The question is which of 10 crystals that contain tungsten has a formation energy of -0.666 eV/atom within 0.080 eV/atom. To answer it, we calculate the formation energy with PBEsol in the unnamed code, taking the candidates one by one.

The table below gives the mean nearest-neighbour distance of every candidate, taken from earlier calculations.

| candidate | mean nearest-neighbour distance (Å) |
|---|---|
| W2F5 (P4/mmm) | 1.9699 |
| WMo3O12 (P4) | 1.8053 |
| VW2 (I4/mmm) | 2.6606 |
| Hf2VWO8 (Cmmm) | 1.9758 |
| Ti3Zn2W (P4/mmm) | 2.6959 |
| WSnO5 (Amm2) | 1.8974 |
| TiWN (P4/nmm) | 2.1305 |
| ZrTaW2 (P2/m) | 2.7918 |
| TaWSi2 (P-6m2) | 2.5492 |
| Ti2TaWN2 (P4mm) | 2.1461 |

Since earlier results for crystals that contain tungsten mostly pair a larger mean nearest-neighbour distance with a higher formation energy, we can use the mean nearest-neighbour distance to steer the search among these candidates.

Beginning with VW2, we find a formation energy of -0.099 eV/atom. Since the result is too high, TaWSi2 comes next. Its mean nearest-neighbour distance of 2.5492 Å is smaller. The calculation gives -0.236 eV/atom. A linear estimate from the last two results places the target near a mean nearest-neighbour distance of 2.1996 Å. Among those left, Ti2TaWN2 comes closest with 2.1461 Å, and the calculation gives -0.647 eV/atom. With this result inside the tolerance, we have found the crystal we were looking for.